Calculations with PBEsol in Quantum ESPRESSO are used to determine the biaxial strain in the (001) plane at which NbW2CN2 (Cm) has a density of 13.571 g/cm³, within 0.020 g/cm³. Runs can be carried out at -0.75, 0, +0.75 and +1.5 %, and at no other settings.

The search begins at 0 %, where the result is 13.432 g/cm³. As the result is too low and stretching a crystal usually lowers its density, the search moves to −0.75 %. That run gives 13.566 g/cm³. That value is acceptable, and the search is complete.